Calculations with CHGNet 0.3.0 in the chgnet package are made, candidate by candidate, to find which of 13 point defects in crystals that contain antimony reaches a change in volume per atom of 1.442 % within 0.200 %.

Earlier calculations give the distance to the site's neighbours of every candidate, as listed in the following table.

| candidate | crystal structure | defect | mean distance to neighbours (Å) |
|---|---|---|---|
| AlGa2InSb3P | Pm | Zn-doped, cell of 32 atoms | 2.566 |
| Li2TaSbO6 | R3 | Hf-doped, cell of 40 atoms | 2.075 |
| SrCu2Sb2 | P4/nmm | 25% Bi | 2.737 |
| Ga3Sb2As | I-4m2 | 11.1% Se | 2.652 |
| AlGaSbP | P3m1 | 25% Cd | 2.706 |
| In4SbAs3 | P-43m | Sn-doped, cell of 32 atoms | 2.805 |
| InAlSb2 | P3m1 | 25% Zn | 2.699 |
| In3SbP2 | P3m1 | Ge-doped, cell of 24 atoms | 2.673 |
| MgCuSb | half-Heusler | Hg-doped, cell of 24 atoms | 2.887 |
| Al3Sb2As | P3m1 | Si-doped, cell of 36 atoms | 2.477 |
| Al2In2SbAs2P | Pmm2 | 25% Se | 2.712 |
| In6Sb5P | P-3m1 | 20% Sn | 3.140 |
| Al5InSb6 | Pm | Sn-doped, cell of 24 atoms | 2.870 |

Among point defects in crystals that contain antimony, a larger distance to the site's neighbours has mostly gone with a larger change in volume per atom in earlier results. The choice of candidate is guided by this. For SrCu2Sb2 with 25% Bi, the first candidate, a change in volume per atom of 1.665 % is obtained. As the last value lies above the target, AlGaSbP with 25% Cd, with a smaller distance to the site's neighbours of 2.706 Å, follows. It yields 1.444 %. The crystal sought is thereby found, and no further candidates are examined.